Target for this search: a minimum direct gap of 3.4 eV, within 0.1 eV, among 13 crystals that contain niobium. Candidates are calculated in turn with vdW-DF-cx in SIESTA. All structures come from an earlier relaxation with PBEsol.

Below, each candidate is listed with its known mean atomic mass.

| candidate | structure | mean atomic mass (u) |
|---|---|---|
| Sr2ScNbO6 | C2/c | 40.9 |
| Li2NbBiO6 | R-3 | 41.2 |
| LiNbO3 | R3c | 29.6 |
| Nb2O5 | Pmmn | 38.0 |
| MgTaNbO6 | P-42_1m | 43.8 |
| LiNbZnO4 | P4_122 | 32.7 |
| Ba2ScNbO6 | P4/mmm | 50.9 |
| Lu2NbVO8 | C2 | 51.8 |
| LiNbO3 | R-3c | 29.6 |
| LiNbO3 | C2/m | 29.6 |
| NbAlO4 | C2/m | 30.6 |
| NbNO | P2_1/c | 41.0 |
| Ca2ScNbO6 | P4/mmm | 31.4 |

For crystals that contain niobium, earlier results indicate that minimum direct gap mostly falls where mean atomic mass is higher. The search uses this to pick candidates.

The search begins with Li2NbBiO6, which gives 1.6 eV. The value lies below the target. A candidate with a lower mean atomic mass is needed. LiNbO3 (R3c), at 29.6 u, gives 3.4 eV. Being within the tolerance, this crystal concludes the search.